## Finding the share of Ga replaced by Al at which Ga2O3 (C2/m) reaches a target lattice parameter a

We sought the share of Ga replaced by Al at which the lattice parameter a of Ga2O3 (C2/m) reaches 12.337 Å, within 0.010 Å, using PBE calculations in CP2K. Only the settings 0, 25, 50, 75 and 100 % are accessible in the present set of runs.

We started at 100 %, which gives 11.920 Å. 75 % was tried next, because the first run, made at the end of the range of settings, gave a value that was too low and left candidates on one side only. It gave 12.101 Å. A straight line through the last two runs reaches the target at about 42 %. The nearest available setting, 50 %, gives 12.297 Å. Because the previous step did not go far enough, the next run was at 0 %. It gives 12.487 Å. Between 0 % and 50 % the result crosses the target. At 25 %, the next run gives 12.332 Å. Since this result is within the tolerance, no further runs were needed. In total, the search took five runs.

All calculations from this search appear in the following table, in the order in which they were run.

```
share replaced (%)   a (Å)
100                 11.920
75                  12.101
50                  12.297
0                   12.487
25                  12.332
```